# Debye temperature of ZnAlAsS (R3m) as a function of share of As replaced by P

For ZnAlAsS (R3m), which share of As replaced by P gives a Debye temperature of 388.93 K? Within 3.00 K is close enough. Calculations with PBEsol in VASP 6.6.1 will tell. Runs are only possible at 0, 33.3, 66.7 and 100 %.

A first calculation at 66.7 % gives 408.49 K. That is too high. A second point is needed to see the trend. At 100 % the value is 432.42 K.

From the last two runs, a linear estimate gives roughly 39 %. The closest setting we can use is 33.3 %. There the value is 386.84 K. This is within the tolerance, so the search ends.

Here are all the runs from this section, listed in the order they were made.

| share replaced (%) | elastic Debye temperature (K) |
|---|---|
| 66.7 | 408.49 |
| 100 | 432.42 |
| 33.3 | 386.84 |